Which thickness of a film with (010) faces gives Si3Ge4C (Cm) the wanted mean nearest-neighbour distance

This section looks for the thickness of a film with (010) faces at which the mean nearest-neighbour distance of Si3Ge4C (Cm) is 2.168 Å, within 0.002 Å. All runs use PET-OMat-S in UPET. The accessible settings are limited to 3.8, 5.6, 7.5 and 9.4 Å, and no intermediate values can be run.

The first run, at 3.8 Å, gives 2.111 Å. With the first run at the end of the available range and its result too low, all remaining candidates lie on one side. 5.6 Å is tried next and gives 2.156 Å. A run further on, at 9.4 Å, follows because the last step went the right way but stopped short. It gives 2.173 Å. Since the results at 5.6 Å and 9.4 Å bracket the target, 7.5 Å is tried next and gives 2.168 Å. That result lies within the tolerance, so the search stops here after four runs.